The question was at which pressure the maximum zone-centre phonon frequency without LO shift of CaTe (rock salt) reaches 177 cm⁻¹, within 3 cm⁻¹. It was answered by calculations with PBEsol in GPAW. The settings at which runs are possible are limited to 0, 2, 4, 6 and 8 GPa.

At 0 GPa, the first run gave 163 cm⁻¹. Since the first run already used an extreme setting and its value came out too low, the search could only continue in one direction. The next run was made at 2 GPa, which gave 178 cm⁻¹. With this result the target of 177 cm⁻¹ is reached within the tolerance, and the search was ended after two runs. An interpolation between the runs places exactly 177 cm⁻¹ at about 1.87 GPa.